**Screening crystals of space group R-3m that contain nitrogen for a target density of states near the Fermi level**

Which of 10 crystals of space group R-3m that contain nitrogen has a density of states near the Fermi level of 0.306 states/eV per atom, give or take 0.020 states/eV per atom? To answer this, we calculate the density of states near the Fermi level of one candidate after another, using PBEsol in Quantum ESPRESSO.

Before starting, we gather the volume per atom of each candidate from earlier calculations in the following table.

```
candidate	volume per atom (Å³)
Zr2HfTi2N5	10.7
Zr2CN	12.3
Nb5C2N3	10.7
V5CN4	8.5
TiPtN2	10.2
Zr2Hf2NbN5	11.4
Pb2HN	16.8
Hf2Ta3N5	10.8
Zr4CN3	12.0
Pb2IN	24.8
```

Since earlier results for crystals of space group R-3m that contain nitrogen show that those with a larger volume per atom mostly have a lower density of states near the Fermi level, we let the volume per atom guide our choice.

The calculation for Pb2HN, our first candidate, yields 0.237 states/eV per atom.

Since we are below the target, the next candidate should have a smaller volume per atom. We choose Zr2CN, whose volume per atom is 12.3 Å³, and get 0.251 states/eV per atom.

The result lies below the target. Following the rule of thumb, we pick a crystal whose volume per atom is smaller, namely Hf2Ta3N5 (10.8 Å³), and obtain 0.399 states/eV per atom.

A straight line through the last two results puts the target at a volume per atom of about 11.7 Å³. Nearest remaining: Zr2Hf2NbN5 (11.4 Å³), which gives 0.310 states/eV per atom.

The search among the crystals is complete, since this one meets the target of 0.306 states/eV per atom.